This section searches 11 sheets that contain hafnium for a band gap of 0.963 eV, with a tolerance of 0.050 eV. Each candidate is calculated in turn with rev-vdW-DF2 using CP2K. Earlier calculations provide the mean nearest-neighbour distance for all candidates. These values are collected below.

```
candidate	form	mean nearest-neighbour distance (Å)
ZrHfS6	single layer	2.3434
HfPt3Te4Se4	single layer	2.6252
ZrHf3Se8	2 layers	2.6827
HfS3	single layer	2.3464
ZrHfSe4	2 layers	2.6854
HfTaSe4	2 layers	2.6243
HfSeS	single layer	2.5882
ZrHf3Se6S2	single layer	2.6251
ZrHf3SeS7	single layer	2.5537
HfSnSe2S2	single layer	2.6013
ZrHfS4	2 layers	2.5387
```

Within sheets that contain hafnium, earlier results link a larger mean nearest-neighbour distance to a smaller value of band gap in most cases. The candidates are chosen accordingly.

The search starts with ZrHfS6, whose band gap comes out as 1.171 eV. The result lies above the target. The search therefore moves to HfS3, whose mean nearest-neighbour distance is larger at 2.3464 Å, and obtains 1.181 eV. With HfS3, the result moved away from the target. The mean nearest-neighbour distance is therefore not all that counts, and further candidates are needed. To bring the value down, the next candidate is ZrHfS4, with a larger mean nearest-neighbour distance of 2.5387 Å. Its result is 1.059 eV. This result is too high, so the next candidate has a larger mean nearest-neighbour distance: HfSeS, with 2.5882 Å. It gives 0.831 eV. A linear estimate from the last two results puts the target near a mean nearest-neighbour distance of 2.5595 Å. The nearest remaining candidate is ZrHf3SeS7 (2.5537 Å), which yields 0.967 eV. This crystal matches the target 0.963 eV, so the search stops here after five runs.